Calculations with PET-MAD-S 1.6 in UPET are run on one candidate at a time to find which of 12 crystals that contain cadmium has a longitudinal speed of sound of 3.23 km/s, within 0.07 km/s.

Earlier calculations give the following mean nearest-neighbour distance for each candidate.

| candidate | mean nearest-neighbour distance (Å) |
|---|---|
| Zn3Cd4Te7 (Imm2) | 2.7199 |
| TiTl2CdTe4 (I-42m) | 2.8785 |
| Cd5Hg3SeS7 (P3m1) | 2.5593 |
| CdIrSi3 (I4mm) | 2.5087 |
| HfCd2GeO6 (R3) | 1.9902 |
| LaY2Cd3 (P-3m1) | 3.2304 |
| Cd3Hg3Te4Se2 (P3m1) | 2.7654 |
| Mg3ZnCd2Se3S3 (Cm) | 2.4618 |
| Cd5Se4S (Immm) | 2.7915 |
| SrLi2CdSb2 (Pmc2_1) | 2.9107 |
| Cd5HgTe3S3 (P3m1) | 2.6421 |
| Zn3Cd3Se2S4 (P3m1) | 2.4289 |

The choice is guided by earlier results for crystals that contain cadmium: where the mean nearest-neighbour distance is larger, the longitudinal speed of sound is mostly lower.

Starting with CdIrSi3, the calculated longitudinal speed of sound is 4.64 km/s. As the value is above the target, SrLi2CdSb2 is chosen next for its larger mean nearest-neighbour distance of 2.9107 Å. It yields 3.26 km/s. Close enough to 3.23 km/s, so this crystal is the one looked for.